# Finding the biaxial strain in the (001) plane that gives Co2PtSnO4 (C2/m) the wanted mean nearest-neighbour distance

This section looks for the biaxial strain in the (001) plane that brings the mean nearest-neighbour distance of Co2PtSnO4 (C2/m) to 1.9412 Å within 0.0006 Å. Each run is a PBEsol calculation in VASP 6.6.1. The settings we are able to run are -0.8, 0, +0.8 and +1.6 %, and no others.

At 0 %, our first calculation gives 1.9448 Å. A value that is too high has to be corrected, and because stretching a crystal usually moves its atoms apart, the correction means going to −0.8 %. That run gives 1.9412 Å. The result lies within the tolerance, which completes the search.